### A crystal with the wanted band gap among crystals with the zinc-blende structure

Target: a band gap of 0.6 eV, within 0.1 eV, for one of 8 crystals with the zinc-blende structure. Calculations are done one at a time with PW91 in VASP. Before these calculations, all structures had been relaxed using PBEsol.

Already available for all candidates is the mean atomic mass:

| candidate | mean atomic mass (u) |
|---|---|
| SiGe | 50 |
| BeTe | 68 |
| ZnTe | 96 |
| GaN | 42 |
| BeSe | 44 |
| AlN | 20 |
| InAs | 95 |
| CuBr | 72 |

Among crystals with the zinc-blende structure, a higher mean atomic mass mostly goes with a smaller band gap, according to earlier results. The choice follows this.

First candidate: GaN, with a band gap of 1.8 eV. The result is above target. Next comes CuBr, whose mean atomic mass is higher at 72 u, and it gives 0.6 eV. This is the crystal that was looked for, so the search stops here.